The search concerns 11 crystals that contain hafnium. The aim is to find one with a volume per atom of 20.81 Å³ ± 0.30 Å³, calculating the candidates one at a time with SevenNet-l3i5 in SevenNet. The candidates and their known mean atomic masses are listed here.

| candidate | structure | mean atomic mass (u) |
|---|---|---|
| HfRuSi2 | Pmma | 83.9 |
| BaHfFe2O6 | P4/mmm | 52.4 |
| HfVCN | P4/mmm | 63.9 |
| Hf5CuSn3 | P6_3/mcm | 145.8 |
| ZrHfNbN3 | I4mm | 67.4 |
| Hf2N2O | I4/mmm | 80.2 |
| HfNb3Se5O3 | Pmm2 | 75.0 |
| Ba3Zr2HfO9 | P4/mmm | 61.1 |
| Hf4TaC5 | R-3m | 95.5 |
| Ba2HfTiO6 | Amm2 | 59.7 |
| Sr2HfSnO6 | I4/m | 56.8 |

In earlier results for crystals that contain hafnium, the mean atomic mass and the volume per atom mostly rise together: a higher mean atomic mass comes with a larger volume per atom. The search uses this.

For the first candidate, Ba2HfTiO6, the calculated volume per atom is 14.27 Å³. Since the value is too low, the search moves to a higher mean atomic mass. Hf4TaC5, with 95.5 u, gives 12.28 Å³. The result for Hf4TaC5 moved away from the target, against the rule of thumb. The mean atomic mass is evidently not all that counts. The search continues. To raise the value, a candidate with a higher mean atomic mass is taken: Hf5CuSn3, at 145.8 u. The result is 20.68 Å³. Hf5CuSn3 gives 20.68 Å³ and satisfies the requirement. In total, three runs were made.